Task: find the biaxial strain in the (001) plane at which the mean nearest-neighbour distance of SiGe2SnO8 (Pmmm) reaches 1.8802 Å within 0.0020 Å, using PBE calculations in Quantum ESPRESSO 7.5. The calculations can be run at -1.5, -0.75, 0, +0.75 and +1.5 % and at no other setting.

At 0 %: 1.8915 Å. The value is too high. Since stretching a crystal usually moves its atoms apart, the next setting is -0.75 %, which gives 1.8799 Å. The result is close enough to 1.8802 Å, so the search is complete after two runs. Between the runs, an interpolation puts exactly 1.8802 Å at about -0.731 %.